Among 8 crystals that contain yttrium, we want the one that reaches a band gap of 4.7 eV, within 0.1 eV. We compute the band gap with PBE in CP2K 2026.2, one crystal after another.

For each candidate, the mean atomic mass is already known. Here it is:

| candidate | structure | mean atomic mass (u) |
|---|---|---|
| LaYRu4As4 | C2/m | 93.2 |
| Y2GaN3 | Cm | 48.3 |
| Y2MgAlIr2 | Pmma | 102.3 |
| YV2BiO8 | I-4 | 44.0 |
| Y2AlGaO6 | R-3 | 37.1 |
| YGaSb2 | P3m1 | 100.5 |
| Y4As2Te3 | P-6m2 | 98.7 |
| Y2ScIn3N6 | Pm | 54.3 |

Among crystals that contain yttrium, a higher mean atomic mass mostly goes with a smaller band gap, judging by earlier results. That guides our choice here.

The first candidate is Y4As2Te3, which gives 0.0 eV. Since we're below the target, we try Y2AlGaO6, with its lower mean atomic mass of 37.1 u. It gives 4.7 eV. So this is the crystal we are looking for, and we stop after two runs.